Sought: the biaxial strain in the (010) plane at which SnS (Cmcm) has a band gap of 0.63 eV, within 0.03 eV. Calculations with optB88-vdW in SIESTA. Only the settings -1, 0, +1 and +2 % are available for runs.

At +2 %: 0.79 eV. 0 % is tried next, as the first run, made at the outermost setting, came out too high and left settings on one side only. Result: 0.45 eV. By a straight line through the last two runs, the target lies at about +1.1 %. Run at +1 %, the nearest available: 0.63 eV. That matches 0.63 eV within tolerance, and the search stops here, after three runs.